**Matching the Fermi velocity of WN (WC type) to a target by changing the biaxial strain in the (0001) plane**

This section finds the biaxial strain in the (0001) plane that gives WN (WC type) a Fermi velocity of 7.17 ×10⁵ m/s. The tolerance is 0.02 ×10⁵ m/s. r2SCAN calculations in Quantum ESPRESSO 7.5 are used. Structures were taken from an earlier relaxation with PBEsol. Calculations can be done at 0, +1, +2 and +3 % only.

At 0 %, the first run gives 7.23 ×10⁵ m/s. The search started at an end of the range. That result is too high. The remaining settings all lie on one side. We run +2 % next and obtain 7.06 ×10⁵ m/s. Drawing a straight line through the last two results gives about +0.7 %. At +1 %, the nearest setting, the result is 7.18 ×10⁵ m/s. This lies within the tolerance. The search stops here, after three runs.

The full list of runs is given below, in run order.

```
strain (%)  mean Fermi velocity (×10⁵ m/s)
0                                     7.23
2                                     7.06
1                                     7.18
```